This search covers 8 crystals that contain selenium. It looks for a Debye temperature of 188.68 K, within 3.00 K. Each run is a PET-MAD-S 1.6 calculation in UPET for a single candidate.

For each candidate, the volume per atom was calculated earlier. The table below collects these values.

| candidate | structure | volume per atom (Å³) |
|---|---|---|
| HgPbSe2 | P4/mmm | 26.8 |
| Zn4HgSe2S3 | Cm | 22.0 |
| MgCdSeS | Pmm2 | 25.7 |
| ZrSiSe | P4/nmm | 18.8 |
| Mg2BeCd4Se7 | R3m | 26.4 |
| ZnPbSe2 | R-3m | 23.7 |
| MgSnPbSe3 | P3m1 | 25.8 |
| Cd4HgTe4Se | P1 | 34.0 |

Earlier results for crystals that contain selenium show a trend. Those with a larger volume per atom mostly have a lower Debye temperature. This guides the choice of candidates.

The first candidate is MgCdSeS. Its Debye temperature comes out as 239.34 K. Since the value is too high, HgPbSe2 follows. Its volume per atom of 26.8 Å³ is larger. The calculation gives 183.55 K. The target should lie near a volume per atom of 26.7 Å³, by a straight line through the last two results. Mg2BeCd4Se7 has 26.4 Å³, the nearest value left. The calculation gives 214.51 K. Outcome: no crystal found. Range expected for the volume per atom: 26.4 Å³ to 26.8 Å³. This range follows from the results so far and the search rule. No untried candidate lies within it. Closest result: 183.55 K, obtained for HgPbSe2. Runs made in total: three runs.